### Search for a specified minimum optical phonon frequency in crystals of space group P3m1 that contain nitrogen

This section identifies which of 13 crystals of space group P3m1 that contain nitrogen reaches a minimum optical phonon frequency of 165.7 cm⁻¹ to within 4.0 cm⁻¹. Each candidate is calculated in turn with PET-MAD-S 1.6 in UPET.

The following table lists the bulk modulus of the candidates, taken from earlier calculations.

| candidate | bulk modulus (GPa) |
|---|---|
| Ta2WCN2 | 281 |
| InAlN2 | 170 |
| YScGaN3 | 187 |
| V2WCN2 | 303 |
| Nb2WCN2 | 279 |
| YAl3In2N6 | 211 |
| Al2In4PN5 | 133 |
| GaIn2Sb2N | 57 |
| Hf2VCN2 | 228 |
| Nb4CN3 | 211 |
| InB3N4 | 249 |
| VW3CN3 | 314 |
| AlIn2As2N | 75 |

Earlier results for crystals of space group P3m1 that contain nitrogen show that those with a higher bulk modulus mostly have a higher minimum optical phonon frequency. This guides the choice of candidates.

For Al2In4PN5, the first candidate, the minimum optical phonon frequency comes out as 45.9 cm⁻¹. Being below the target, the result calls for a higher bulk modulus. The next candidate, V2WCN2 at 303 GPa, gives 167.9 cm⁻¹. The search is thus complete after two runs, with this crystal as the result.